Task: find the strain along [1-100] under uniaxial stress at which the band gap of WMo3O8 (P-6m2) reached 0.56 eV, within 0.01 eV. Calculations were run with rev-vdW-DF2 in VASP. We could run the calculations at -2, -1, 0, +1 and +2 %, and at no other settings.

Run 1 was made at 0 % and gave 0.49 eV.

Since the value was too low and one run gave no direction, the next run was placed at +2 %. Result: 0.37 eV.

The last two results, joined by a straight line, put the target near −1.2 %. The next run was at −1 %, the closest available, and gave 0.56 eV.

The result lay within the tolerance, so the search stopped there.